For AlB7N8 (Cm), the pressure that gives a lattice parameter a of 13.472 Å, within 0.070 Å, is sought with r2SCAN+D3(BJ) calculations in VASP. The search is limited to runs at 0, 1, 2 and 4 GPa.

Starting at 0 GPa gives 14.322 Å. The current value is too high. As pressure usually shortens the lattice parameters, the search steps to 1 GPa and obtains 13.898 Å.

A straight line through the last two runs reaches the target at about 2.0 GPa. The nearest available setting, 2 GPa, gives 13.474 Å. This is within tolerance of the target, 13.472 Å, and the search ends after three runs.

Every run described, listed in order:

| pressure (GPa) | a (Å) |
|---|---|
| 0 | 14.322 |
| 1 | 13.898 |
| 2 | 13.474 |